We look for the biaxial strain in the (100) plane that brings the volume per atom of Zn2CdHgS4 (Cm) to 22.00 Å³, within 0.04 Å³, using Stillinger-Weber calculations in LAMMPS. We can compute the crystal only at -3, -2, -1 and 0 %.

A first calculation at 0 % yields 22.24 Å³. The current value is too high. It is known that stretching a crystal usually gives it more volume, so the search shifts to -2 % and finds 21.73 Å³. Fitting a straight line to the last two runs, we expect the target at about -0.9 %. The run at -1 %, the nearest setting, returns 21.99 Å³. That is within the tolerance, so the search stops here.